The aim of this part was to find the biaxial strain in the (10-10) plane at which the volume per atom of BaHfFe2O6 (R3) reached 13.07 Å³, within 0.03 Å³. To answer this, calculations were run with SevenNet-l3i5 in SevenNet 0.13.0. Because runs were possible at -2, -1, 0, +1 and +2 % only, the search was restricted to this set of settings.

The search began at 0 %, with a result of 12.91 Å³. At this point the value was too low. From physics, stretching a crystal usually gives it more volume. Following this, +2 % was run next and gave 13.26 Å³. From a straight line through the two most recent runs, the target lay at about +0.9 %. The next run was made at +1 %, the nearest available setting, and gave 13.08 Å³. As this was close enough to 13.07 Å³, the search was finished.